Finding the pressure that gives Ta (bcc) a chosen density of states near the Fermi level

The question here is at which pressure the density of states near the Fermi level of Ta (bcc) reaches 1.254 states/eV per atom, within 0.005 states/eV per atom. I answered it with PBE calculations in GPAW. Results can be computed for 0, 4, 8, 12 and 16 GPa, but not for any other setting.

I started at 0 GPa. This gives 1.353 states/eV per atom.
A value above the target at the end of the range leaves only one direction open. The run with 4 GPa comes next and gives 1.325 states/eV per atom.
A linear estimate from the last two runs puts the target near 14.1 GPa. The closest setting I can use is 16 GPa. The result there is 1.253 states/eV per atom.
This value is close enough to 1.254 states/eV per atom. No further runs are needed.

The runs described so far are listed below. The first run is at the top.

| pressure (GPa) | DOS within 0.2 eV of the Fermi level (states/eV per atom) |
|---|---|
| 0 | 1.353 |
| 4 | 1.325 |
| 16 | 1.253 |